## Choosing the biaxial strain in the (0001) plane for NiTe2 (CdI2 type) to reach a set Fermi velocity

Which biaxial strain in the (0001) plane gives NiTe2 (CdI2 type) a Fermi velocity of 6.38 ×10⁵ m/s, within 0.03 ×10⁵ m/s? To find out, we ran PBE+D3(BJ) calculations in VASP at several settings. We were able to run the calculations at -2, -1, 0, +1 and +2 %, and at no other settings.

We begin at 0 %, which yields 6.30 ×10⁵ m/s. Because the value lies below the target and the direction is not yet known, we add a run at +1 %. It yields 6.16 ×10⁵ m/s. A straight line through the last two runs reaches the target at about -0.6 %. The nearest available setting is -1 %, which gives 6.43 ×10⁵ m/s. The search ends without a setting inside the tolerance. The target of 6.38 ×10⁵ m/s falls between the results for -1 % and 0 %, which are adjacent among the available settings, yet both miss it. -1 % comes closest, with 6.43 ×10⁵ m/s. Interpolating linearly between the two gives an estimate of about -0.6 %.